Goal: find the share of Al replaced by Pb that gives AlIr (CsCl type) a density of states near the Fermi level of 0.39 states/eV per atom, to within 0.01 states/eV per atom. Method: r2SCAN in VASP 6.6.1. Only 0, 3.12, 6.25 and 12.5 % can be used as settings.

Starting at 0 % gives 0.34 states/eV per atom.
As the first run was made at an end of the range and fell short, there is just one direction left to explore. Trying 3.12 % gives 0.39 states/eV per atom.
That is close enough to 0.39 states/eV per atom. We stop here.